We searched for the strain along [1-100] under uniaxial stress that brought the volume per atom of KLaTe2 (R-3m) to 40.2 Å³, to within 0.1 Å³, using PBE calculations in VASP. Only a fixed set of settings was available for the simulations: 0, +1, +2 and +3 %.

A first calculation at 0 % yielded 39.7 Å³.

With the current value too low, the search drew on a basic fact: stretching a crystal usually gives it more volume. Following it, the next run was made at +2 % and gave 40.0 Å³.

Drawing a straight line through the two latest results suggested about +3.3 %. The nearest setting, +3 %, gave 40.2 Å³.

The value was within the tolerance of the target, which ended the search after three runs.